**Finding a crystal with a chosen maximum gap near the Fermi level among cadmium-doped crystals**

We calculate the maximum gap near the Fermi level of 9 cadmium-doped crystals one by one with PBEsol in the unnamed code until one reaches 0.43 eV within 0.08 eV. The table below collects the distance to the site's neighbours of every candidate from earlier calculations.

| candidate | crystal structure | defect | mean distance to neighbours (Å) |
|---|---|---|---|
| Cu2SiS3 | Cmc2_1 | Cd-doped, cell of 36 atoms | 2.50 |
| YAlO3 | Pnma | Cd-doped, cell of 40 atoms | 2.14 |
| CaGa2O4 | spinel | Cd-doped, cell of 28 atoms | 2.13 |
| In2Bi2Sb2Te9 | – | Cd-doped, sheet, cell of 30 atoms | 3.04 |
| Mg2InAgTe4 | I-42m | Cd-doped, cell of 40 atoms | 2.80 |
| ZnGa2S4 | P-42m | Cd-doped, cell of 28 atoms | 2.49 |
| MgHgS2 | Cm | Cd-doped, cell of 32 atoms | 2.52 |
| AlGa3In4N8 | Cm | Cd-doped, cell of 32 atoms | 2.21 |
| GaIn3P4 | Amm2 | Cd-doped, cell of 32 atoms | 2.50 |

Earlier results for cadmium-doped crystals show that those with a larger distance to the site's neighbours mostly have a smaller maximum gap near the Fermi level. This guides the choice of candidates. We begin with Cd-doped CaGa2O4, which gives 2.48 eV. We continue with Cd-doped MgHgS2, whose distance to the site's neighbours is larger at 2.52 Å, because the last result is too high. This yields 0.96 eV. The value exceeds the target, so we move to Cd-doped Mg2InAgTe4, whose distance to the site's neighbours of 2.80 Å is larger. It gives 1.09 eV. The rule of thumb fails for Cd-doped Mg2InAgTe4, whose result moves away from the target. Other factors besides the distance to the site's neighbours play a part. To bring the result down, we take a crystal with a larger distance to the site's neighbours, namely Cd-doped In2Bi2Sb2Te9 at 3.04 Å. Its result is 0.36 eV. The value lies within the tolerance, so this is the crystal in question and no further candidates need checking.